The biaxial strain in the (001) plane that brings ThCr2Si2 (I4/mmm) to the wanted mean nearest-neighbour distance

The question is at which biaxial strain in the (001) plane the mean nearest-neighbour distance of ThCr2Si2 (I4/mmm) reaches 2.5895 Å, within 0.0020 Å. I answer it with PET-OMat-S calculations in UPET 0.3.1. Keep in mind that the setup allows 0, +1, +2 and +3 % and nothing else.

The first run, at 0 %, gives 2.5709 Å.
At this point the result is too low, and stretching a crystal usually moves its atoms apart. That points to +2 %, and the run there gives 2.5903 Å.
That is within the tolerance, and the search stops here.